Candidates for a given effective hole mass among crystals that contain indium

The question addressed is which of 12 crystals that contain indium has an effective hole mass of 2.44 mₑ, within 0.07 mₑ. The effective hole mass is calculated one candidate at a time with r2SCAN in the unnamed code.

Values of minimum direct gap from earlier calculations are given below for each candidate.

```
candidate           minimum direct gap (eV)
Y3Sc2InN6 (C2/m)                        1.1
Al3InO6 (R-3)                           4.7
ScInSi2O7 (C2)                          4.3
ScIn3N4 (P3m1)                          0.9
AlGa2In3N6 (P3m1)                       0.5
YSc3InN5 (R3m)                          1.7
Al5InP6 (C222)                          2.0
AlGa2In3N6 (Cm)                         1.1
AlGa2In2N5 (I-4m2)                      1.2
YAlInN3 (P3m1)                          2.4
Sc3AlIn2N6 (P31m)                       2.3
In4SbAsP2 (I-42m)                       0.3
```

Among crystals that contain indium, a larger minimum direct gap has mostly been found together with a larger effective hole mass in earlier results. The choice of the next candidate is guided by this.

A first calculation was made for AlGa2In3N6 (Cm), giving 0.36 mₑ.

To bring the result up, a candidate with a larger minimum direct gap is needed. The next calculation is for ScInSi2O7, with a minimum direct gap of 4.3 eV, and gives 2.44 mₑ.

The result matches the target, 2.44 mₑ, and this crystal is accepted. The search is completed after two runs.